So here's the problem: of 11 films with (110) faces that contain oxygen, which one has a work function of 4.6 eV, to within 0.1 eV? We'll compute the work function one candidate at a time, with PBEsol in the unnamed plane-wave code. So before starting, here is the mean nearest-neighbour distance of each candidate, as found in earlier calculations.

| candidate | crystal structure | film | mean nearest-neighbour distance (Å) |
|---|---|---|---|
| NbVO4(110) | I4_1md | 7.0 Å | 1.8793 |
| Ti3SeO5(110) | – | 10 Å, Se at the surface | 1.9798 |
| Ti4CO(110) | – | 7 Å, Ti at the surface | 2.0496 |
| ZrTi2N2O(110) | I4mm | 10.9 Å | 2.0908 |
| V4SeO7(110) | – | 13 Å, Se at the surface | 1.9145 |
| Cu4SeO(110) | P-43m | 9.9 Å | 1.9685 |
| Ce2Eu3O5(110) | – | 9 Å, Ce at the surface | 2.3958 |
| EuO(110) | rock salt | 7.0 Å | 2.3104 |
| WO2(110) | P4_2/mnm | 10.5 Å | 1.9415 |
| Ti9S4O14(110) | – | 12 Å, S at the surface | 1.9442 |
| Ti8V4C3O3(110) | – | 7 Å, V at the surface | 2.0367 |

The choice is guided by earlier results for films with (110) faces that contain oxygen, in which a larger mean nearest-neighbour distance mostly came with a smaller work function. So we try Ti3SeO5(110) first, and the work function is 5.5 eV. The result is above the target, so we pick a crystal with a larger mean nearest-neighbour distance, namely ZrTi2N2O(110) at 2.0908 Å, and get 2.5 eV. If we draw a straight line through the last two points, the target sits at a mean nearest-neighbour distance near 2.0131 Å. The closest remaining candidate is Ti8V4C3O3(110), at 2.0367 Å, which gives 3.5 eV. Think of it as an interval on the number line, from 1.9798 Å to 2.0367 Å. That's where the mean nearest-neighbour distance ought to be, given the results and the rule behind the search. Every untried candidate lies outside it. The nearest point we actually reached is Ti3SeO5(110), at 5.5 eV, so the search ends there.